## Lattice parameter b of Zn4TeSe3 (Amm2) as a function of share of Se replaced by S

Goal: find the share of Se replaced by S at which Zn4TeSe3 (Amm2) has a lattice parameter b of 7.939 Å, within 0.010 Å. We use PBEsol calculations in VASP. Values are available at 0, 33.3, 66.7 and 100 %. Other settings have no entries.

The first run, at 100 %, gives 7.848 Å. At the end setting of the first run, the value was too low. So the search can only move one way. 33.3 % comes next, with a result of 8.039 Å. The last two runs give a linear estimate of about 68 %. The next run is at 66.7 %, the nearest available setting. It gives 7.940 Å. That is within the tolerance. In total the search took three runs.